The aim is to find the share of O replaced by S at which YCd4SbO4 (P4/mmm) has a volume per atom of 25.79 Å³ to within 0.30 Å³, using PBE in CP2K. Calculations can only be run at the following settings: 0, 25, 50, 75 and 100 %.

The run at 0 % comes out at 18.76 Å³. Starting from an extreme setting gave a value below the target. That leaves only the settings on one side, and 50 % comes next, at 22.13 Å³. The result moved towards the target without reaching it. Going further, to 75 %, gives 24.04 Å³. A straight line through the last two runs reaches the target at about 98 %. The nearest available setting is 100 %, which gives 25.59 Å³. That meets the tolerance, and the search finishes after four runs.